## The density across crystals of space group Pmmn that contain oxygen and a match to the target

The question was which of these 11 crystals of space group Pmmn that contain oxygen reaches a density of 3.22 g/cm³, give or take 0.20 g/cm³. I worked through them one by one with MACE-MPA-0 in MACE.

I already had the mean atomic mass for all of them:

```
candidate,mean atomic mass (u)
SiGe2SnO8,35.0
ZnCdO2,52.4
MgCdO2,42.2
HfNbO4,55.9
Gd4BiSbO4,102.4
HfTiO4,48.4
MgZnO2,30.4
MgCo2O4,29.5
LiNb2O5,34.1
CsNa2BO3,34.0
ScBO3,20.8
```

I chose with one rule in mind: for crystals of space group Pmmn that contain oxygen, earlier results show the mean atomic mass and the density mostly rise together, so a higher mean atomic mass points to a higher density.

For SiGe2SnO8, my first calculation, I got 5.82 g/cm³. That was too high. I tried ScBO3 next, with a mean atomic mass of 20.8 u, which is lower, and found 3.19 g/cm³. So this one fits, and I did not need to look further.